The formation energy of crystals that contain cadmium and the search for a target value

Which of 16 crystals that contain cadmium has a formation energy of −0.9374 eV/atom, within 0.0800 eV/atom? To answer this, we run PBEsol calculations in the unnamed plane-wave code, one candidate at a time.

For every candidate, the mean atomic mass is already known. The table shows these values.

```
candidate,structure,mean atomic mass (u)
ZnCdO2,P3m1,52.4
Cd4HgTe3Se2,R3m,119.1
Cd5Te2Se2S,R3m,100.7
MgZnCd3O5,Cm,50.7
NaCdSi,P4/nmm,54.5
Zn2Cd2HgS5,R3m,71.6
Mg2Cd2TeS3,R3m,62.2
Cr2CdS4,spinel,49.2
BaCdSnH2,P3m1,74.1
HgCdTe2,Pmc2_1,142.1
CdSnAsP,R3m,84.3
SrCd2Si2,P-3m1,73.7
ZrCd2SiO6,Fm-3m,44.0
Cd4Hg2Te3Se3,P3m1,122.5
YCdBrO2,P2_1/m,62.6
MgCdSn2P4,I-4,62.3
```

Earlier results for crystals that contain cadmium show that those with a higher mean atomic mass mostly have a higher formation energy. I use this to guide the choice.

1. The search opens with SrCd2Si2, which gives −0.0299 eV/atom.
2. Because the result is too high, we move to a lower mean atomic mass and choose ZrCd2SiO6 (44.0 u). Its result is −2.1353 eV/atom.
3. From a linear estimate based on the last two results, we expect the target near a mean atomic mass of 60.9 u. The nearest remaining candidate is Mg2Cd2TeS3, at 62.2 u, which yields −0.9174 eV/atom.

The search stops here, after three runs, because this crystal meets the target closely enough.